**Search among crystals that contain indium for a target formation energy**

Which of 14 crystals that contain indium has a formation energy of -0.3274 eV/atom, within 0.0500 eV/atom? The formation energy is calculated with PET-OMAD-S in UPET, one candidate at a time. The candidates and their known mean atomic mass are as follows.

\begin{tabular}{lr}
\hline
candidate & mean atomic mass (u) \\
\hline
Sc3Al2InN6 (P1) & 32 \\
In7BAs8 (Pmm2) & 88 \\
AlInAsP (P3m1) & 62 \\
Al2GaInN4 (Aem2) & 37 \\
Ga2In2Sb3As (R3m) & 101 \\
ScAlGaInSe6 (R3) & 73 \\
In2AsP (Pm) & 84 \\
In4Sb3N (Amm2) & 105 \\
In5AgSe8 (F-43m) & 94 \\
AlIn2As2P (P3m1) & 73 \\
GaIn5As3P3 (Cm) & 80 \\
YInPd2 (Heusler) & 104 \\
Ga2In2SbP3 (Amm2) & 73 \\
Y9ScIn2N12 (C2/m) & 52 \\
\hline
\end{tabular}

Within crystals that contain indium, earlier results show mean atomic mass and formation energy mostly rising together, a higher mean atomic mass with a higher formation energy. This guides the search. For AlIn2As2P, the first candidate, the formation energy is -0.2631 eV/atom. Too high. Next is a crystal with a lower mean atomic mass: AlInAsP, at 62 u. It gives -0.3150 eV/atom. That is close enough to the target, and this crystal is the one looked for.